The volume per atom should be 14.13 Å³, within 0.80 Å³. Candidates: 11 crystals of space group F-43m, calculated in turn with PBE in the unnamed code. The mean atomic mass is already known for every candidate:

\begin{tabular}{lr}
\hline
candidate & mean atomic mass (u) \\
\hline
HfMoSe4 & 98 \\
YTl4P & 156 \\
C5N & 12 \\
Rh8H & 92 \\
CdH6 & 17 \\
Si5N & 26 \\
WSi4C & 51 \\
In2SiS5 & 52 \\
W4Sn & 171 \\
GaBAs4 & 63 \\
Be4Se3 & 39 \\
\hline
\end{tabular}

The choice of candidates follows a trend seen earlier for crystals of space group F-43m. Those with a higher mean atomic mass mostly have a larger volume per atom.

The search starts at Be4Se3, which gives a volume per atom of 16.73 Å³.

Above target. Next is Si5N, with a lower mean atomic mass of 26 u: 14.26 Å³.

This crystal matches the target within the tolerance, which ends the search after two runs.